The aim of this experiment is to find the strain along [001] under uniaxial stress at which Ba3ZrTi2O9 (P4mm) has a transverse strain of 0.28 %, with a tolerance of 0.03 %. The runs use r2SCAN in VASP 6.6.1. Calculations are available only at the following settings: -1, -0.5, +0.5 and +1 %.

Starting at -0.5 %, the result is 0.14 %.

The value so far is too low. Since a crystal that is stretched in one direction usually shrinks across it, the next run moves to -1 %, which gives 0.27 %. This value satisfies the tolerance, so the protocol stops at this point.